I wanted to find the strain along [1-100] under uniaxial stress at which GaN (wurtzite) has a transverse strain of 0.37 %, give or take 0.08 %, and used LDA in GPAW to get there. The only settings I can do runs at are -3, -1.5, +1.5 and +3 %.

At −3 % the first calculation gives 0.85 %.

The result so far is too high, and a crystal that is stretched in one direction usually shrinks across it. That points to −1.5 %, and the run there gave 0.42 %.

This is close enough to 0.37 %, so no further runs were needed.